Using PET-OMAD-S+D3(BJ) in UPET 0.3.1, we look for the strain along [001] under uniaxial stress at which the volume per atom of WMoSe4 (Pmmn) equals 18.44 Å³ to within 0.02 Å³. We can run the calculation at -4.5, -3, -1.5 and 0 %, and at no other setting.

The first run, at 0 %, gives 18.75 Å³. The result so far is too high, and stretching a crystal usually gives it more volume. On that basis the search continues with -1.5 %, which returns 18.59 Å³. A linear estimate from the last two runs puts the target near -2.9 %. We run at -3 %, the closest setting available, and get 18.43 Å³. This is within the tolerance, so the search ends here.